The question was which of 12 films with (001) faces that contain germanium reaches a surface energy of 2.01 J/m² within 0.06 J/m², and we answered it by calculating one candidate at a time with PBE in VASP.

For each candidate the mean nearest-neighbour distance is already known from earlier calculations:

| candidate | crystal structure | film | mean nearest-neighbour distance (Å) |
|---|---|---|---|
| TiTa2Si4Ge2(001) | C222 | 13.4 Å | 2.594 |
| SiGeO4(001) | P2/c | 9.3 Å | 1.727 |
| NiPd2IrGe2(001) | P-4m2 | 6.4 Å | 2.572 |
| NbIrGe(001) | Pnma | 3.7 Å | 2.571 |
| HfGeO4(001) | I4_1/a | 10.6 Å | 1.848 |
| TiSiGe(001) | C2/c | 8.7 Å | 2.534 |
| CoGe(001) | P2_13 | 4.6 Å | 2.350 |
| Ni2SiGe(001) | P2_1 | 9.4 Å | 2.312 |
| W2Si3Ge(001) | Imma | 8.0 Å | 2.556 |
| Ta3Si5Ge(001) | C2 | 19.9 Å | 2.573 |
| NiRuSiGe(001) | P2_1 | 4.8 Å | 2.333 |
| PtRuSiGe(001) | P2_1 | 9.9 Å | 2.395 |

Among films with (001) faces that contain germanium, a larger mean nearest-neighbour distance has mostly gone with a higher surface energy in earlier results, and this guides which candidate to try. For TiSiGe(001), the first candidate, the surface energy is 1.66 J/m². Too low, so a larger mean nearest-neighbour distance was needed next. Ta3Si5Ge(001), with a mean nearest-neighbour distance of 2.573 Å, yields 2.35 J/m². The result exceeds the target, so the next choice was W2Si3Ge(001), with its smaller mean nearest-neighbour distance of 2.556 Å. It gives 2.05 J/m². With this the target of 2.01 J/m² is met within the tolerance, and this crystal is the answer.